The task is to find the shear strain between [001] and [110] giving CaF2 (fluorite) a minimum optical phonon frequency of 240 cm⁻¹, to within 2 cm⁻¹. Runs are done with PBEsol in Quantum ESPRESSO. Calculations can be run at 0, +2.25, +4.5 and +6.75 % and at no other settings.

The first result, at 0 %, is 250 cm⁻¹. Since the first run, at an extreme setting, came out too high, settings on only one side are left. Next: +4.5 %, giving 229 cm⁻¹.

A straight line through the last two runs reaches the target at about +2.1 %. The nearest available setting, +2.25 %, gives 239 cm⁻¹. That lies within tolerance of the target of 240 cm⁻¹. The search ends after three runs.